**Adjustment of the density of Ti2SiGe (Pmmm) by variation of biaxial strain in the (001) plane**

This section determines the biaxial strain in the (001) plane required for Ti2SiGe (Pmmm) to reach a density of 5.42 g/cm³ within 0.01 g/cm³. All runs were performed in GPAW at the PBEsol level. Of all conceivable settings, runs are possible only at -1.5, -0.75, 0, +0.75 and +1.5 %.

Starting at -1.5 % gave 5.55 g/cm³.

It is known that stretching a crystal usually lowers its density. Because the current value is too high, 0 % was chosen next, and it yielded 5.48 g/cm³.

A straight line through the last two runs reaches the target at about +1.29 %. The nearest available setting, +1.5 %, gave 5.43 g/cm³.

This is within the tolerance of the target, and the search was ended after three runs.